Tuning the ionisation energy of LiNbO3 (R-3) by thickness of a film with (10-11) faces

The target is an ionisation energy of 7.417 eV for LiNbO3 (R-3), within 0.003 eV. We calculate with PBE in VASP 6.6.1 to locate the thickness of a film with (10-11) faces that gives it. Runs are available at 4.3, 8.7, 13 and 17.3 Å and at no other setting.

At 8.7 Å, the first calculation yields 7.327 eV. Too low so far. Lacking a direction from a single run, we calculate at 13 Å and obtain 7.410 eV. The last step goes the right way but not far enough, so we continue to 17.3 Å. It gives 7.417 eV. The result lies within the tolerance, which ends the search after three runs.